Finding the pressure that gives Ba2HfTiO6 (P4/mmm) a target density

This work finds, by PBEsol calculations with VASP, the pressure for which the density of Ba2HfTiO6 (P4/mmm) equals 7.604 g/cm³ to within 0.020 g/cm³. We considered exclusively the values 0, 3, 6 and 12 GPa.

We start at 0 GPa and obtain 7.407 g/cm³.

Because pressure raises the density, a result that is too low points to 6 GPa as the next setting. This run gives 7.646 g/cm³.

The results at 0 GPa and 6 GPa bracket the target. At 3 GPa, between them, the value is 7.529 g/cm³.

The search ends without a match. Results for 3 GPa and 6 GPa, which are adjacent settings, bracket the target of 7.604 g/cm³, but both fall outside the tolerance. Of the two, 6 GPa comes closest at 7.646 g/cm³. Linear interpolation places the target near 4.9 GPa.